Calculations with PBE in the unnamed code were used to find the biaxial strain in the (110) plane that brings the density of Ca3Hg2 (P4/mbm) to 5.647 g/cm³ within 0.006 g/cm³. Calculations are available only at -0.75, 0, +0.75 and +1.5 %.

At 0 %, the first calculation yields 5.604 g/cm³. The value obtained so far is too low, and stretching a crystal usually lowers its density. The search therefore moved to -0.75 %, where the result is 5.649 g/cm³. The result agrees with the target of 5.647 g/cm³ within the tolerance, so no further runs were made.